Finding the pressure that gives ZnSe (zinc blende) a target density

The question addressed here is what pressure gives ZnSe (zinc blende) a density of 5.431 g/cm³, to within 0.008 g/cm³. Each step is a calculation with PBEsol, carried out in VASP. The available settings are limited to 0, 0.5, 1 and 2 GPa.

Run 1 is at 0 GPa and gives 5.350 g/cm³. The current value is too low, and pressure raises the density. The search therefore continued with 0.5 GPa, which produced 5.390 g/cm³.

From a linear estimate the target should lie at roughly 1.01 GPa. The run is made at 1 GPa, the closest available setting, and returns 5.429 g/cm³. This is within the tolerance of the target, so the search ends here.